**Finding a target density among crystals of three elements**

Among 13 crystals of three elements, we want one whose density is 8.38 g/cm³, within 0.30 g/cm³. The density comes from r2SCAN-L calculations in VASP 6.6.1, one crystal at a time. Below is the mean atomic mass of each candidate. These values are already known.

```
candidate	structure	mean atomic mass (u)
Li3NbO4	I-42m	22
Mo2SiGe3	Amm2	73
ZrMoN2	P312	54
Sc3GaO	Pm-3m	44
Ta2AlW	P4_2/mmc	143
Si3SnO8	P3	28
TaVGe	I4/mmm	102
Cr8B3C	P422	38
MgCrN2	P6_3/mmc	26
Ca2MgS3	Cc	33
Ga3AsN2	I-4m2	52
TiSnO4	I4_1md	38
ZrTiO2	P321	43
```

Earlier results for crystals of three elements show a pattern. Those with a higher mean atomic mass mostly have a higher density. This guides our choice. The first candidate is TaVGe. The calculation gives 10.31 g/cm³. This is too high. So we pick a crystal with a lower mean atomic mass: Mo2SiGe3, with 73 u. It gives 8.17 g/cm³. So this crystal is the one we wanted. We stop.